# Finding the pressure for a set mean nearest-neighbour distance in Si (P6_3/mmc)

At which pressure does the mean nearest-neighbour distance of Si (P6_3/mmc) come to 2.3295 Å, within 0.0030 Å? Calculations with PBEsol in ABINIT answer this. Only the settings 0, 2, 4 and 8 GPa are available for this search.

Starting at 4 GPa, the calculation gives 2.3163 Å. The current value is too low. It is known that pressure usually brings the atoms closer together. This points the search to 2 GPa, and the run there gives 2.3309 Å. This lies within the tolerance, so the search stops here.